Calculations with PBEsol in GPAW tell us at which thickness of a film with (10-10) faces the mean nearest-neighbour distance of Ta2C (CdI2 type) equals 2.146 Å within 0.002 Å. The available runs use 5.4, 8, 10.7 and 13.4 Å, and nothing lies in between.

At 13.4 Å, the first calculation yields 2.152 Å. The search starts at the end of the available range, but the value there is too high. As a result, every remaining candidate lies on one side, and 8 Å comes next. It yields 2.137 Å. Between 8 Å and 13.4 Å the value crosses the target, so we calculate at 10.7 Å next and find 2.146 Å. The result falls within the tolerance, which completes the search.